### Ba2NbInO6 (P4/mmm): the pressure required for a given volume per atom

It was to be found at which pressure the volume per atom of Ba2NbInO6 (P4/mmm) comes to 14.346 Å³, within 0.020 Å³. For this, calculations were run with r2SCAN in VASP 6.6.1. Runs can only be carried out at the following settings: 0, 1.5, 3 and 4.5 GPa.

At 3 GPa, the first run gave 14.197 Å³. So far the value is too low. The next setting, 1.5 GPa, was picked on the side indicated by the fact that pressure lowers the volume per atom, and it gave 14.333 Å³. The tolerance is met by this value, so the search was concluded.